The aim is to find the biaxial strain in the (0001) plane at which the minimum direct gap of Y3Sc2Al2N7 (R3m) reaches 0.954 eV, within 0.007 eV. Calculations with BLYP in SIESTA answer this. The geometries used here come from an earlier relaxation with PBE. Each calculation must use one of the settings -1.5, -1, -0.5 and 0 %. Settings outside this list are not available.

The search begins at 0 %, which gives 1.038 eV. The first run was made at an extreme setting. Its result was too high. This left only the settings on one side as candidates. The next choice was −0.5 %, which gave 0.995 eV. The last two runs suggest, by a linear estimate, a setting of about −0.98 %. The closest available one is −1 %. It gives 0.950 eV. The result meets the target of 0.954 eV within the tolerance. No further run is needed, and the search ends after three runs.